### Crystals that contain arsenic screened for a target effective hole mass

Here the question is which of 11 crystals that contain arsenic reaches an effective hole mass of 0.205 mₑ within 0.010 mₑ, answered by calculating one candidate at a time with GLLB-SC in GPAW. For every crystal, the structure entering these calculations had first been relaxed with PBEsol.

The minimum direct gap of each candidate, known from earlier calculations, is listed in the following table.

| candidate | minimum direct gap (eV) |
|---|---|
| In2AsP (P3m1) | 0.672 |
| Tl3AsS3 (R3m) | 1.752 |
| Ga2AsP (P3m1) | 1.594 |
| Ga3SbAsP (Imm2) | 0.744 |
| Al2GaAs3 (P3m1) | 1.875 |
| Ga5AsP4 (Cm) | 2.615 |
| MgSiAs2 (Pna2_1) | 2.703 |
| SrZnCdAs2 (P3m1) | 0.526 |
| Al2AsP (P3m1) | 3.333 |
| AlBAs2 (P3m1) | 0.660 |
| Al2GaAsP2 (P3m1) | 2.679 |

Earlier results for crystals that contain arsenic show that those with a larger minimum direct gap mostly have a larger effective hole mass. This trend guided the choice of candidates.

The first candidate is Tl3AsS3, with a calculated effective hole mass of 0.466 mₑ. Too high. A crystal with a smaller minimum direct gap is chosen, SrZnCdAs2 (0.526 eV), and gives 0.137 mₑ. From a straight line through the two most recent results, the target corresponds to a minimum direct gap of roughly 0.779 eV. The nearest remaining candidate, Ga3SbAsP (0.744 eV), gives 0.114 mₑ. With Ga3SbAsP, the result departs from the target instead of approaching it, so the minimum direct gap cannot be the only factor. Since the value falls short, a candidate with a larger minimum direct gap comes next. That is Ga2AsP (1.594 eV), which gives 0.205 mₑ. Hence this crystal is the one being looked for, and no further candidates need to be examined.